To find the strain along [1-100] under uniaxial stress that brings the uniaxial stress of MgZnO2 (P-6m2) to -0.96 GPa, within a tolerance of 0.10 GPa, a sequence of rigid-ion Morse calculations was run with LAMMPS 22 Jul 2025. It should be kept in mind that the available settings are limited to -2, -1, +1 and +2 %.

The search begins at +2 %, where the result is 1.32 GPa.
The result so far was too high, and since more stretching needs more tensile stress, the next run used -1 %, which gave -0.53 GPa.
A linear estimate based on the two latest runs gives roughly -1.7 %, and the calculation at the closest available setting, -2 %, returns -0.97 GPa.
This value is within the tolerance of the target, so no further runs were needed, and the search was complete after three runs.